A target density among crystals of space group P4/mmm that contain tin

Goal: find, among 14 crystals of space group P4/mmm that contain tin, a crystal whose density is 13.4 g/cm³ within 0.2 g/cm³. Calculations use r2SCAN in the unnamed code, one candidate at a time. Candidates and their known mean atomic mass:

```
candidate   mean atomic mass (u)
Ba2RuSnO6                   59.0
TiSnPb2O6                   67.7
Fe2SnPbO6                   53.4
Ca2TiSnO6                   34.3
AgAu2Sn                    155.1
InAuSn2                    137.3
Ti2SnPbO6                   51.8
SrSn2PbO6                   62.8
Ge2SnPbSe4                  98.4
GeSnTeSe                    99.5
Sc2SnPbO6                   51.2
Hf3SnO8                     65.2
BaHf2SnO6                   70.9
InAg6Sn                    110.1
```

Guiding the choice: in earlier results for crystals of space group P4/mmm that contain tin, those with a higher mean atomic mass mostly had a higher density.

A first calculation on Ba2RuSnO6 returns 7.3 g/cm³.

With the value too low, InAuSn2 comes next for its higher mean atomic mass of 137.3 u, and it gives 9.5 g/cm³.

Too low. Next is AgAu2Sn, which has a higher mean atomic mass (155.1 u), giving 13.3 g/cm³.

This is the crystal we were looking for, so the search stops here.